**Which strain along [0001] under uniaxial stress gives YAl3O6 (R3) the density I wanted**

Here the goal is a density of 4.766 g/cm³ for YAl3O6 (R3), to within 0.005 g/cm³, by adjusting the strain along [0001] under uniaxial stress. I did the calculations with LDA in the unnamed plane-wave code. For this I'm restricted to runs at -3.6, -2.4, -1.2 and 0 %.

My first run was at 0 %, which gives 4.733 g/cm³.

The current value is too low. I went to -2.4 % because stretching a crystal usually lowers its density, and that run returned 4.804 g/cm³.

From a linear estimate on the last two runs, the target should be at about -1.1 %. I went with -1.2 %, the nearest option, and it gives 4.769 g/cm³.

That is within the tolerance, so I stopped there.

Here are all the runs I just described, in the order I made them:

| strain (%) | density (g/cm³) |
|---|---|
| 0 | 4.733 |
| -2.4 | 4.804 |
| -1.2 | 4.769 |